Among 16 crystals of three elements, one with a band gap of 1.2 eV, within 0.2 eV, is sought. Candidates are calculated one at a time with mBJ in VASP 6.6.1. The crystal structures were relaxed beforehand with PBEsol. The table gives the mean atomic mass, already known, for every candidate.

| candidate | structure | mean atomic mass (u) |
|---|---|---|
| SnPbSe2 | P4/mmm | 121.0 |
| KLiS2 | P6_3/mmc | 27.5 |
| LiInTe2 | R3m | 94.2 |
| Lu2HgS4 | spinel | 97.0 |
| HfWO5 | Pmma | 63.2 |
| LaAlO3 | P2_1/m | 42.8 |
| Sc5AlN6 | P2/m | 28.0 |
| Al3In2N5 | R3m | 38.1 |
| InBO3 | R-3c | 34.7 |
| YAlO3 | R-3 | 32.8 |
| MgHg4S5 | I-4m2 | 98.7 |
| Cu4HN | P-43m | 44.9 |
| Al4AsP3 | P-43m | 34.5 |
| Al7InN8 | Cm | 26.0 |
| MgTiO3 | cubic perovskite | 24.0 |
| MgNiF4 | Cmmm | 26.5 |

In earlier results for crystals of three elements, the band gap is mostly smaller where the mean atomic mass is higher. Candidates are chosen accordingly. Starting with Lu2HgS4 gives 1.6 eV. Since the value is too high, the search moves to a higher mean atomic mass: MgHg4S5 (98.7 u), giving 1.2 eV. The result is within the tolerance, and this crystal is the one sought.